The search covers 11 films with (11-20) faces that contain selenium, looking for an ionisation energy of 6.491 eV give or take 0.050 eV. Each candidate is calculated in turn, with r2SCAN in VASP.

The table lists the band gap for each candidate, taken from earlier calculations.

\begin{tabular}{lrrr}
\hline
candidate & crystal structure & film & band gap (eV) \\
\hline
Be4CdSe2S3(11-20) & R3m & 5.4 Å & 2.9 \\
LaSeF(11-20) & P6\_3/mmc & 4.2 Å & 2.3 \\
CdHgSeS(11-20) & R3m & 6.4 Å & 1.4 \\
Ca3SeS2(11-20) & P-6m2 & 4.0 Å & 3.3 \\
AlCdAsSe(11-20) & R3m & 8.2 Å & 2.1 \\
Ca2TeSe(11-20) & R3m & 4.7 Å & 3.0 \\
GeSnSeS(11-20) & R3m & 6.0 Å & 0.9 \\
Zn2TeSe(11-20) & R3m & 8.3 Å & 2.2 \\
MgSe(11-20) & wurtzite & 10.5 Å & 3.5 \\
MgZnSeS(11-20) & R3m & 8.0 Å & 3.1 \\
SnPb2Te2Se(11-20) & P-3m1 & 4.4 Å & 1.3 \\
\hline
\end{tabular}

Earlier results for films with (11-20) faces that contain selenium show that those with a larger band gap mostly have a higher ionisation energy. This guides the choice here, though the rule is drawn from films with (11-20) faces that contain selenium only.

The search starts with MgZnSeS(11-20), whose ionisation energy comes out at 6.309 eV.

Since the value is too low, Ca3SeS2(11-20) is chosen for its larger band gap of 3.3 eV. Its result is 5.481 eV.

The result for Ca3SeS2(11-20) moved away from the target, against the rule of thumb. So band gap is not all that counts. The search continues. Since the value is too low, MgSe(11-20) is chosen for its larger band gap of 3.5 eV. Its result is 6.525 eV.

The answer is MgSe(11-20), at 6.525 eV. Three runs were needed.